## Search over pressure for a chosen density of Hf3Ti3N4 (R32)

The task is to find the pressure at which the density of Hf3Ti3N4 (R32) reaches 10.57 g/cm³, within 0.03 g/cm³. Each run is a PBEsol calculation in VASP. Only the settings 0, 4, 8 and 16 GPa are supported for runs.

A first calculation at 8 GPa gives 10.29 g/cm³. The result is too low, and because pressure raises the density, the search moves to 16 GPa. This run gives 10.58 g/cm³. That lies within the tolerance, which ends the search. By interpolation, the setting for exactly 10.57 g/cm³ is about 15.72 GPa.